Calculations with PBE+D3(BJ) in VASP were made to find at which biaxial strain in the (001) plane the strain normal to the plane of SrSbSe2F (P4/nmm) would come to -2.14 %, with a tolerance of 0.20 %. Only the settings -2.4, -1.2, +1.2 and +2.4 % were open to calculation.

A first run was made at -1.2 %. It gave 1.05 %. The current result was too high. As a crystal that is stretched in a plane usually gets thinner across it, the setting was moved to +1.2 %, where the value came out at -1.08 %. A straight line through the last two runs reached the target at about +2.4 %. The nearest available setting was +2.4 %, which gave -2.21 %. This result met the target of -2.14 % within the tolerance, which ended the search after three runs.

The entries in the table below follow the sequence in which the calculations were performed.

```
strain (%),normal strain (%)
-1.2,1.05
1.2,-1.08
2.4,-2.21
```